Search over strain along [001] under uniaxial stress for BaSrZr2O6 (Pmm2). Target effective electron mass: 0.504 mₑ ± 0.006 mₑ. Method PBEsol, program VASP. The available settings are -3, -1.5, 0, +1.5 and +3 %, and no others can be run.

First run at 0 % gives 0.564 mₑ. The value is above target. To find the direction, a second run at -1.5 % gives 0.503 mₑ. This result is close enough to 0.504 mₑ, and the search ends. An interpolation puts exactly 0.504 mₑ at roughly -1.48 %.